Adjusting pressure to set the lattice parameter a of InN (wurtzite)

Objective: find the pressure at which the lattice parameter a of InN (wurtzite) reaches 3.50 Å within 0.01 Å. Each run is a PBEsol calculation in VASP 6.6.1. Runs are available only at the following settings: 0, 5, 10, 15 and 20 GPa.

At 0 GPa, the calculated value is 3.54 Å. The current result is too high. It is known that pressure usually shortens the lattice parameters. Accordingly, 5 GPa is chosen next. Result: 3.50 Å. The tolerance is met. No further runs are made.